**Tuning the mean nearest-neighbour distance of SiC (P6_3mc) by strain along [11-20] under uniaxial stress**

For SiC (P6_3mc), we search for the strain along [11-20] under uniaxial stress that gives a mean nearest-neighbour distance of 1.874 Å within 0.001 Å. The runs use Tersoff in LAMMPS. Calculations are available only at -2, -1, 0, +1 and +2 %.

The first run, at 0 %, gives 1.888 Å.

Because stretching a crystal usually moves its atoms apart, a result that is too high points to -1 %. That setting gives 1.881 Å.

A straight line through the last two runs reaches the target at about -2.0 %. The nearest available setting is -2 %. It gives 1.874 Å.

This value is close enough to 1.874 Å. The search is complete after three runs.